### Crystals of space group P3m1 that contain sulfur screened for effective hole mass

Among 8 crystals of space group P3m1 that contain sulfur, I searched for one with an effective hole mass of 0.563 mₑ, within 0.007 mₑ. The calculations used PBEsol in GPAW 26.7.0, one candidate per run.

From earlier calculations we have the band gap for each candidate:

```
candidate	band gap (eV)
Mg4TeSeS2	1.370
Mg2Zn3CdS6	1.725
Zn5Cd3S8	1.211
ZnSnSeS	0.620
Mg6Te2SeS3	1.377
CdPbTeS	0.603
MgZn7Se2S6	1.528
Mg5Cd3S8	1.707
```

For crystals of space group P3m1 that contain sulfur, earlier results link the two properties. Those with a larger band gap mostly have a larger effective hole mass. I picked candidates on that basis.

I started with Mg2Zn3CdS6, which gives 0.581 mₑ.

Too high, so I picked Mg5Cd3S8, whose band gap is smaller at 1.707 eV. Its result is 0.561 mₑ.

So this is the crystal that meets 0.563 mₑ.